Which of 12 crystals that contain strontium has a transverse speed of sound of 2.934 km/s, within 0.070 km/s? The transverse speed of sound is calculated with PET-OMat-S+D3(BJ) in UPET 0.3.1, one candidate at a time. From previous calculations, the volumes per atom of the candidates are:

```
candidate      structure  volume per atom (Å³)
SrAlGeH             P3m1                 18.76
Sr3SbCl3           Pm-3m                 34.76
Sr2CaGa3Si3H3         R3                 17.57
Sr2AlIn3S8            Pm                 24.80
Sr2VGaO6           Fm-3m                 11.63
SrBiClO2            Cmcm                 20.02
Sr2P2CCl2           C2/m                 26.49
SrGaGeH             P3m1                 18.70
Sr4Se3S            Pm-3m                 29.32
SrCaH4            P4/nmm                 14.55
Sr6GeO8            Fm-3m                 16.86
Sr4SeS3            Pm-3m                 27.68
```

The choice is guided by a trend seen earlier for crystals that contain strontium. Those with a larger volume per atom mostly show a lower transverse speed of sound.

1. The search begins with Sr2P2CCl2, whose transverse speed of sound is 1.637 km/s.
2. Below the target. Next is SrCaH4, with a volume per atom of 14.55 Å³, which is smaller. The calculation gives 3.506 km/s.
3. A straight line through the last two results puts the target at a volume per atom of about 18.20 Å³. Of the crystals left, SrGaGeH comes nearest, at 18.70 Å³, and gives 2.900 km/s.

The result is within the tolerance. This is the crystal we were searching for.